At which pressure does the volume per atom of Ti2AlCu (Pmmm) come to 13.7 Å³, within 0.1 Å³? We answer this with PET-MAD-S 1.6 runs in UPET 0.3.1. The setup allows runs at 0, 4, 8, 12 and 16 GPa and at no other settings.

At 0 GPa the calculation returns 14.9 Å³.

The current value is too high. Because pressure lowers the volume per atom, the search continues with 4 GPa and gets 14.4 Å³.

Drawing a straight line through the last two points puts the target near 9.6 GPa. At 8 GPa, the nearest option, we obtain 14.0 Å³.

A straight line through the last two runs reaches the target at about 11.0 GPa. The nearest available setting is 12 GPa, and it gives 13.7 Å³.

This meets the target of 13.7 Å³, so no further runs are needed.